Which of 16 crystals of space group P-42m that contain nitrogen has a minimum direct gap of 2.691 eV, within 0.090 eV? The minimum direct gap is calculated for one candidate at a time with PBEsol in VASP. The mean atomic mass of each candidate is known in advance and given below.

```
candidate   mean atomic mass (u)
ScAlB2N4                    18.7
Al2GaInN4                   36.8
Sc2Ga5InN8                  41.6
ScAl2InN4                   33.7
ScAl2GaN4                   28.1
ScGaB2N4                    24.0
B4As2PN                     29.8
ScIn6BN8                    53.5
YGa2InN4                    49.9
AlGa6InN8                   42.0
Y2ScAlN4                    38.2
Sc6AlInN8                   32.7
AlGaIn2N4                   47.8
ScAlGa2N4                   33.4
YAlGa2N4                    38.9
YAl2GaN4                    33.6
```

The choice follows a trend from earlier results for crystals of space group P-42m that contain nitrogen: where the mean atomic mass is higher, the minimum direct gap is mostly smaller. We begin with Y2ScAlN4. Its minimum direct gap comes out as 0.850 eV. The result lies below the target. A crystal with a lower mean atomic mass comes next, ScAlB2N4 (18.7 u), and gives 2.635 eV. This crystal is the one that was looked for, so the search ends after two runs.